The aim is to find which of 12 crystals that contain tin has a band gap of 0.50 eV, within 0.10 eV. The band gap is calculated for one candidate at a time with HSEsol in VASP. Before these calculations, the structures were relaxed with a different method, r2SCAN.

The candidates and their known mean atomic masses are listed in the table.

```
candidate  structure  mean atomic mass (u)
Sr2TiSnO6     P4/mmm                    44
NbVSn2O8        Immm                    42
Si4Ge5Sn         I-4                    59
Sn4PbTe5      I4/mmm                   132
SiGe2Sn        P-4m2                    73
SrMnSn        P4/nmm                    87
CdSnO3          C2/m                    56
Sn2TeSe       P4/mmm                   111
Sn3Te2Se        C2/m                   115
InW6Sn          Pm-3                   167
Hf2SiSnO8      I-4m2                    53
TiSnPb2O6       I4mm                    68
```

Earlier results for crystals that contain tin show that those with a higher mean atomic mass mostly have a smaller band gap. This was used to guide the choice of the next candidate.

1. For the first candidate, Sn3Te2Se, the result is 0.00 eV.
2. The value lies below the target. The next candidate, Sn2TeSe, has a lower mean atomic mass of 111 u and gives 0.00 eV.
3. Because this is too low, we move to a lower mean atomic mass and calculate SrMnSn, whose mean atomic mass is 87 u. This gives 0.21 eV.
4. A straight line through the last two results suggests a mean atomic mass near 54 u. Of those remaining, Hf2SiSnO8 (53 u) is closest, and it gives 5.23 eV.
5. A linear estimate from the last two results points to a mean atomic mass of about 85 u. The closest remaining candidate is SiGe2Sn, with 73 u, which gives 0.55 eV.

The search stopped here, since this crystal gives the required value within the tolerance.